Target: a band gap of 2.239 eV, with a tolerance of 0.080 eV. Candidates: 9 crystals that contain aluminium. Each is calculated in turn with PBEsol in GPAW 26.7.0 with local orbitals. The mean atomic masses of all candidates are available beforehand and listed here:

| candidate | mean atomic mass (u) |
|---|---|
| AlGaBSb3 (P3m1) | 78.80 |
| AlGa2InSbAs3 (Pmm2) | 78.47 |
| AlCuO2 (P6_3/mmc) | 30.63 |
| AlH3 (R-3c) | 7.50 |
| BaAlSiH (P3m1) | 48.35 |
| AlFe2Mo (I4/mmm) | 58.66 |
| Al3GaIn4As8 (I-4m2) | 75.58 |
| AlAs (wurtzite) | 50.95 |
| AlBSF4 (F-43m) | 20.83 |

For crystals that contain aluminium, earlier results show that the band gap is mostly smaller where the mean atomic mass is higher. We let this guide the search. The first candidate is AlGaBSb3, with a band gap of 0.000 eV. That's too low, so next is a crystal with a lower mean atomic mass: AlBSF4, at 20.83 u. It gives 0.000 eV. Because the result is too low, AlH3 is calculated next. Its mean atomic mass of 7.50 u is lower, and it yields 2.233 eV. The result is close enough to 2.239 eV, so we have found the crystal we were after.